At what share of Sn replaced by Zr does the mean nearest-neighbour distance of SnO2 (rutile) come to 2.0839 Å, within a tolerance of 0.0020 Å? Calculations with PBEsol in VASP are used to find out. For this question the available runs cover 0, 25, 50, 75 and 100 % only.

A first calculation at 0 % returns 2.0673 Å. The opening run sat at the end of the available range and fell short of the target. Only one direction is left to try, so 50 % follows, with a result of 2.0757 Å. Taking a straight line through the previous two runs, the target falls at about 99 %, and the closest setting that can be used, 100 %, produces 2.0983 Å. By a linear estimate from the last two runs, the target should lie near 68 %. Using the closest available setting, 75 %, gives 2.0828 Å. This result lies within the tolerance, and the search ends.